Using Elk 10.4.9 at the PBEsol level, we search for the biaxial strain in the (001) plane at which Al2Ni (Immm) attains a Fermi velocity of 7.473 ×10⁵ m/s, to within 0.004 ×10⁵ m/s. The geometries used here were obtained from earlier relaxations with PBE. No settings other than -2.4, -1.6, -0.8 and 0 % were included in the calculations.

Starting at 0 %, we obtain 7.737 ×10⁵ m/s. The starting setting lay at the end of the available range and produced a value that was too high. Only settings on one side are thus admissible, and −0.8 %, tested next, gives 7.475 ×10⁵ m/s. As this matches 7.473 ×10⁵ m/s within the tolerance, the procedure is complete after two runs.